For TiSi (Pnma), the biaxial strain in the (100) plane is varied until the density equals 4.313 g/cm³ within 0.008 g/cm³. All runs use HSE06 in the unnamed plane-wave code. Runs are restricted to the settings -0.8, 0, +0.8 and +1.6 %.

The first run is made at +0.8 %. Result: 4.292 g/cm³.

So far the result is too low. It is known that stretching a crystal usually lowers its density. The next setting was therefore −0.8 %, which gave 4.372 g/cm³.

The target is enclosed by the runs at −0.8 % and +0.8 %, so 0 % is run next and gives 4.332 g/cm³.

No available setting satisfies the tolerance. 0 % and +0.8 % are neighbours whose results enclose 4.313 g/cm³, but neither is close enough. 0 % is the closest, with 4.332 g/cm³. Linear interpolation between them gives about +0.38 %.